Selecting from crystals of space group R-3m by effective hole mass

Which of 9 crystals of space group R-3m has an effective hole mass of 0.635 mₑ? A deviation of up to 0.020 mₑ is accepted. The effective hole mass is computed with TPSS in VASP 6.6.1, for one crystal after another. The following table lists the band gap of each candidate. These values come from earlier calculations.

| candidate | band gap (eV) |
|---|---|
| YSc2GaN4 | 0.504 |
| YAlN2 | 0.666 |
| ScGaN2 | 1.471 |
| Y4Hf3SnO14 | 3.614 |
| ScInN2 | 1.916 |
| YGaN2 | 1.532 |
| AgAu3O2 | 0.839 |
| SrCN2 | 3.597 |
| CdPbSe2 | 0.576 |

Among crystals of space group R-3m, a larger band gap mostly goes with a larger effective hole mass. The search uses this to choose the next candidate.

The search begins with YAlN2, which gives an effective hole mass of 0.431 mₑ. Since the value is too low, the next crystal needs a larger band gap. YGaN2 has a band gap of 1.532 eV. Its calculated value is 0.648 mₑ. With 0.648 mₑ, YGaN2 meets the target. In total, two runs were made.